**Finding the strain along [110] under uniaxial stress that gives SiO2 (rutile) the wanted maximum zone-centre phonon frequency without LO shift**

For SiO2 (rutile), we search for the strain along [110] under uniaxial stress that gives a maximum zone-centre phonon frequency without LO shift of 931.46 cm⁻¹ within 2.00 cm⁻¹, calculating each setting with LDA in SIESTA. Keep in mind that calculations are available only at -1.2, 0, +1.2 and +2.4 %, so the answer has to be one of these settings.

At 0 %, the first calculation yields 952.70 cm⁻¹.

This is too high, and one run does not tell us which way to go. A second run at -1.2 % gives 969.19 cm⁻¹.

From the last two runs, a linear estimate gives roughly +1.5 %. The closest available choice is +1.2 %, where we find 941.16 cm⁻¹.

The linear estimate through the last two runs is about +2.0 %. At +2.4 %, the nearest setting available, the result is 931.37 cm⁻¹.

That is close enough to the target of 931.46 cm⁻¹, and the search ends after four runs.

All runs discussed so far are collected below in the order in which they were made.

| strain (%) | max. phonon at Γ, no LO shift (cm⁻¹) |
|---|---|
| 0 | 952.70 |
| -1.2 | 969.19 |
| 1.2 | 941.16 |
| 2.4 | 931.37 |